Runs with PBEsol in VASP were made to find the strain along [1-100] under uniaxial stress at which YAlO3 (R32) had a band gap of 3.998 eV, within 0.020 eV. Runs were possible only at the following settings: -1.2, 0, +1.2 and +2.4 %.

At 0 %, the first run gave 4.130 eV.

Being too high, the first result alone did not indicate which way to move. A second run at +2.4 % gave 3.967 eV.

The runs at 0 % and +2.4 % enclosed the target. A run at +1.2 %, between them, gave 4.048 eV.

No setting satisfied the tolerance. The results for the neighbouring settings +1.2 % and +2.4 % enclosed the target of 3.998 eV, and the closer one was for +2.4 %, at 3.967 eV. A straight line through both results crossed the target at about +1.9 %.